Question: which thickness of a film with (001) faces brings the minimum direct gap of SrO (rock salt) to 2.79 eV, within 0.01 eV? We use PBEsol calculations in FLEUR to find out. The crystal structures were relaxed beforehand with another method, PBE. You can run the calculation at 7.8, 10.4, 13 and 15.6 Å, but at no other setting.

First we calculate at 10.4 Å. This gives 2.71 eV. This is too low. One run does not show which way to go. So we make a second run at 7.8 Å. It gives 2.64 eV. That was the wrong direction. The next run is at 13 Å, on the other side. It gives 2.77 eV. That was the right direction, but we are not there yet. Next we run at 15.6 Å. It gives 2.79 eV. We are close enough to 2.79 eV now, so we stop. In total we made four runs.